We look for the biaxial strain in the (001) plane that brings the density of Si7Sn9 (Cmm2) to 4.726 g/cm³, allowing a tolerance of 0.008 g/cm³. The calculations use PBEsol in GPAW 26.7.0. Calculations are available only at -1.6, -0.8, 0, +0.8 and +1.6 %, so the answer has to be one of these settings.

A first calculation at 0 % yields 4.749 g/cm³. Because stretching a crystal usually lowers its density and the current value is too high, the search moves to +0.8 %. The result there is 4.709 g/cm³. Here the search finds no suitable setting. 4.726 g/cm³ falls between the results of 0 % and +0.8 %, two neighbouring settings, and both lie outside the tolerance. The closest result is that of +0.8 %, namely 4.709 g/cm³, and a linear interpolation suggests +0.46 %.